Dependence of the density of states near the Fermi level of Rh (fcc) on thickness of a film with (001) faces

The thickness of a film with (001) faces at which the density of states near the Fermi level of Rh (fcc) reaches 1.434 states/eV per atom, within 0.006 states/eV per atom, is sought by calculations with optB88-vdW in CP2K. All structures had previously been relaxed using r2SCAN. The available settings are limited to 5.7, 9.4, 13.2 and 17 Å.

The initial calculation is performed at 5.7 Å and yields 1.534 states/eV per atom. The first run was made at one end of the available settings, and its value was too high. Only settings on one side remain, so 9.4 Å was run next. It gave 1.530 states/eV per atom. The direction of the last step was correct, though not sufficient. At 17 Å, further along, 1.408 states/eV per atom is obtained. The target lies between the results at 9.4 Å and 17 Å, so 13.2 Å is run next. It gives 1.435 states/eV per atom. The target of 1.434 states/eV per atom is met at 13.2 Å, with 1.435 states/eV per atom, after four runs.